At what pressure does the lattice parameter a of Si2Ge3Sn3 (P3m1) reach 4.06 Å, to within 0.01 Å? We answer this with calculations using GFN1-xTB in tblite 0.8.0. The setting cannot be varied freely here, because results can be obtained at 0, 1.5, 3 and 6 GPa and at no other values.

Starting at 0 GPa, we find 4.20 Å. So far the value is too high. Since pressure usually shortens the lattice parameters, the next setting should lie on the side that corrects this, and we therefore try 1.5 GPa, which gives 4.16 Å.

If the last two results are joined by a straight line, the target falls at about 5.3 GPa. We calculate at 6 GPa, the available setting nearest to it, and get 4.06 Å. This falls within the tolerance, and with it the search ends after three runs in all.